Determination of the biaxial strain in the (0001) plane at which Pd3Pt3Si2Ge (P-62m) attains a prescribed volume per atom

At which biaxial strain in the (0001) plane does the volume per atom of Pd3Pt3Si2Ge (P-62m) come to 15.250 Å³, within 0.006 Å³? Calculations with PBE, carried out in VASP, are used to answer this. The settings for which runs can be made are limited to 0, +1.2, +2.4 and +3.6 %. Values between or beyond these cannot be calculated.

Starting at +1.2 %, the calculation gives 15.197 Å³. With the value too low, the choice of the next setting follows from physics: stretching a crystal usually gives it more volume. The run at +3.6 % gives 15.251 Å³. The result agrees with the target of 15.250 Å³ within the tolerance, so the search is complete after two runs.